**Which biaxial strain in the (010) plane brings the density of Si4Ge3Sn (Pmm2) to its target value**

Using r2SCAN in VASP, we searched for the biaxial strain in the (010) plane that brings the density of Si4Ge3Sn (Pmm2) to 3.916 g/cm³, with a tolerance of 0.010 g/cm³. The set of settings we were able to run comprises 0, +1.5, +3 and +4.5 % and nothing else.

Our starting point was 0 %, where the calculation gave 4.109 g/cm³. The value obtained so far was too high, and since stretching a crystal usually lowers its density, the search moved to +3 %, which gave 3.918 g/cm³. That is close enough to the target of 3.916 g/cm³, and no further runs were needed.